Biaxial strain in the (100) plane needed to reach a target volume per atom for TiSi2GeO8 (Immm)

Using MACE with MACE-MPA-0, we look for the biaxial strain in the (100) plane at which the volume per atom of TiSi2GeO8 (Immm) comes to 9.35 Å³, to within 0.03 Å³. Runs are possible only at -2, -1, 0, +1 and +2 %.

Starting at 0 % yields 9.06 Å³.

The value so far is too low. Since stretching a crystal usually gives it more volume, the next run moves to +1 %, which gives 9.19 Å³.

Drawing a straight line through the last two points puts the target near +2.2 %, so +2 % comes next and gives 9.33 Å³.

That meets the target of 9.35 Å³: +2 %, with 9.33 Å³, after three runs.